# A target formation energy among crystals of space group P4/mmm

Using r2SCAN in GPAW, we calculate the formation energy of 14 crystals of space group P4/mmm one by one until a value of -2.9644 eV/atom, within 0.1000 eV/atom, turns up.

Here are the candidates with their known mean atomic masses:

```
candidate     mean atomic mass (u)
CdSb                           117
YSc2N3                          37
Y2GaInAs4                       83
CsSnBrCl2                       80
La2AlRuO6                       50
Cs2Sn2IBr4Cl                    99
CsSnICl2                        90
BaHfSO2                         76
SrMgF4                          31
ZrTiPb2O6                       65
KZn4As3                         66
NiCu                            61
AlCuPd2                         76
BaSr2Sn3O9                      54
```

We choose candidates with one rule in mind: in earlier results for crystals of space group P4/mmm, those with a higher mean atomic mass mostly had a higher formation energy.

1. For SrMgF4, the first crystal calculated, the formation energy is -3.8319 eV/atom.
2. Because the result is too low, La2AlRuO6 is calculated next. Its mean atomic mass of 50 u is higher, and it yields -2.9177 eV/atom.

The value is within the tolerance, so the search ends with this crystal after two runs.